For Al5GaAs2P4 (Cm), we vary the biaxial strain in the (001) plane until the strain normal to the plane matches −1.69 % to within 0.20 %, calculated with LDA in CP2K 2026.2. Only the settings -2, -1, +1 and +2 % are admissible for the calculations.

A first calculation at +1 % returns −0.80 %.

The value obtained so far is too high. It is known that a crystal that is stretched in a plane usually gets thinner across it, so the search moves to +2 % and obtains −1.60 %.

The search is complete after two runs, since this value matches the target within the tolerance.